## Searching crystals of space group C2 for a given minimum direct gap

Among 13 crystals of space group C2, we are looking for one with a minimum direct gap of 2.29 eV, within 0.20 eV. We compute the minimum direct gap for one crystal after another, using GLLB-SC in GPAW 26.7.0. We took the structures as relaxed with PBEsol and did not relax them again.

For every candidate we already know the mean atomic mass, listed below.

\begin{tabular}{lr}
\hline
candidate & mean atomic mass (u) \\
\hline
Si5Ge2C3 & 32.17 \\
HfSnSe2S2 & 86.54 \\
Al2Ag2SeS3 & 55.61 \\
HfTiSe2S2 & 74.74 \\
Si2SnO6 & 30.10 \\
Sb4Te3Se3 & 110.68 \\
LiAgP2S6 & 36.91 \\
Si3Ge3N8 & 29.59 \\
WSi3O8 & 33.01 \\
ZrSi2GeO8 & 29.00 \\
TiGe2O6 & 32.12 \\
YSc2Ga3N6 & 39.34 \\
Si3Ge5Sn2 & 68.48 \\
\hline
\end{tabular}

Among crystals of space group C2, earlier results show that a higher mean atomic mass mostly comes with a smaller minimum direct gap. This guides which candidate we try next.

The first candidate is ZrSi2GeO8, which gives 7.96 eV. The result exceeds the target, so a higher mean atomic mass is needed. HfSnSe2S2 has 86.54 u and gives 2.23 eV. This is the crystal we were looking for, so the search ends here.